This entry searches 9 crystals of space group P3m1 that contain tellurium for a band gap of 0.755 eV within 0.040 eV, calculating one candidate at a time by B3LYP in VASP 6.6.1. Before these calculations I relaxed the crystal structures with a different method, PBEsol.

The mean atomic mass of each candidate is already known and is listed below.

| candidate | mean atomic mass (u) |
|---|---|
| MgHg2Te3 | 135 |
| CdHg2Te2Se | 141 |
| BeHg2Te3 | 132 |
| LiInTe2 | 94 |
| Mg2CdTe2Se | 83 |
| CdHg2Te3 | 149 |
| Zn2CdTe2Se | 96 |
| Cd2TeS | 96 |
| Zn2Hg2Te2SeS | 112 |

In earlier results for crystals of space group P3m1 that contain tellurium, crystals with a higher mean atomic mass mostly had a smaller band gap. I rely on this when picking the next candidate.

The first candidate is BeHg2Te3, and its band gap comes out as 1.051 eV.

Too high. I therefore pick CdHg2Te2Se, whose mean atomic mass is higher at 141 u, and obtain 0.514 eV.

The linear estimate through the last two points is a mean atomic mass of 137 u. The nearest candidate still open is MgHg2Te3, with 135 u. The result is 0.915 eV.

After three runs, I have not found a suitable crystal. The results and the search rule place the mean atomic mass of the wanted crystal between 135 u and 141 u, and no candidate left untried lies in that interval. The nearest value I obtained was 0.915 eV, for MgHg2Te3.